The search covers 13 crystals that contain magnesium, looking for a band gap of 1.40 eV give or take 0.10 eV. Each candidate is calculated in turn, with PBEsol+U in VASP. The structures used here were relaxed in advance at the PBEsol level. Each candidate's mean atomic mass is known beforehand. The values are as follows.

\begin{tabular}{lr}
\hline
candidate & mean atomic mass (u) \\
\hline
CaMg2Hg3O6 (C2/m) & 65.5 \\
MgCd3SeS3 (R3m) & 67.1 \\
MgAl2Se4 (spinel) & 56.3 \\
MgGaAu (P-62m) & 97.0 \\
MgCuO2 (Amm2) & 30.0 \\
Mg2ZnHg3O6 (C2/m) & 67.6 \\
Mg4CdO5 (I4/mmm) & 29.0 \\
MgZn2CdS4 (P3m1) & 49.5 \\
CaMgO2 (Pmn2\_1) & 24.1 \\
GdMgGa (P-62m) & 83.8 \\
Mg4ZnO5 (I4/mmm) & 24.3 \\
MgTiO3 (Imma) & 24.0 \\
MgSnO2 (Pmn2\_1) & 43.8 \\
\hline
\end{tabular}

In earlier results for crystals that contain magnesium, the band gap was mostly smaller where the mean atomic mass was higher. This rule, limited to crystals that contain magnesium, informs the selection.

Mg4ZnO5 is calculated first and gives 3.27 eV. Too high. The next candidate should have a higher mean atomic mass, so MgCd3SeS3 (67.1 u) is tried. It gives 1.35 eV. That result meets the target of 1.40 eV, and the search stops after two runs.